# Adjusting biaxial strain in the (001) plane to reach a target density of states near the Fermi level in RuO2 (rutile)

The aim is to find the biaxial strain in the (001) plane that brings the density of states near the Fermi level of RuO2 (rutile) to 0.60 states/eV per atom, within a tolerance of 0.01 states/eV per atom. The calculations are carried out with PBEsol in SIESTA 5.4.2. The accessible settings are limited to -2.4, -1.2, 0, +1.2 and +2.4 %, and the answer is therefore confined to these values.

At +2.4 %, the result was 0.67 states/eV per atom.

Because the first run was made at the extreme setting and its result was too high, the search can proceed in one direction only. The run at +1.2 % followed and gave 0.60 states/eV per atom. The target is thus met within the tolerance, and the search concludes.